At what strain along [0001] under uniaxial stress does the volume per atom of Tl (hcp) reach 32.620 Å³, to within 0.010 Å³? Calculations with revPBE in GPAW answer the question. Only certain settings are open to the calculations here, namely -1, -0.5, 0, +0.5 and +1 %.

A first calculation at 0 % comes out at 32.694 Å³. At this point the value is too high. It is well established that stretching a crystal usually gives it more volume, so -1 % is the sensible next step. It gives 32.547 Å³.

A linear estimate from the last two runs points to roughly -0.50 %, so the next run is at -0.5 %, the nearest available, giving 32.620 Å³. Close enough to the target of 32.620 Å³, that result ends the search.